### Solution: choosing one of the crystals that contain oxygen by its maximum zone-centre phonon frequency without LO shift

The task is to pick from 16 crystals that contain oxygen one whose maximum zone-centre phonon frequency without LO shift is 1316 cm⁻¹, to within 100 cm⁻¹. I run rev-vdW-DF2 calculations in VASP for one candidate after another. I start from the volumes per atom found in earlier calculations, listed here for each candidate.

| candidate | structure | volume per atom (Å³) |
|---|---|---|
| BiBrO | P4/nmm | 21.2 |
| LiPO2 | P4mm | 11.1 |
| WMoO4 | P-6m2 | 11.5 |
| NiH2O2 | P-3m1 | 7.6 |
| PtTeO | P3m1 | 16.5 |
| PbTiO3 | P4mm | 12.8 |
| LiPO3 | R3m | 15.6 |
| HfO2 | CdI2 type | 13.9 |
| MgSn3O4 | I4mm | 17.5 |
| SiO2 | CdI2 type | 9.5 |
| Cd3H4O5 | P-3m1 | 10.8 |
| Pb2SO | P-4m2 | 22.7 |
| ZnSn3O4 | P4mm | 17.7 |
| B2CO | P3m1 | 7.5 |
| GeSnO2 | P4mm | 16.0 |
| BaO | P4/nmm | 20.7 |

Among crystals that contain oxygen, a larger volume per atom has mostly gone with a lower maximum zone-centre phonon frequency without LO shift in earlier results, and this guides my choice.

1. The first candidate is Cd3H4O5. Its maximum zone-centre phonon frequency without LO shift is 3673 cm⁻¹.
2. The result is above the target. Next I try BiBrO, whose volume per atom is larger (21.2 Å³), and obtain 450 cm⁻¹.
3. The straight line through the last two results crosses the target at a volume per atom of about 18.4 Å³. I therefore calculate ZnSn3O4 (17.7 Å³), which gives 540 cm⁻¹.
4. To bring the value up I need a smaller volume per atom, so I calculate LiPO3 (15.6 Å³) and find 1239 cm⁻¹.

With this I have found the crystal for the target of 1316 cm⁻¹ after four runs.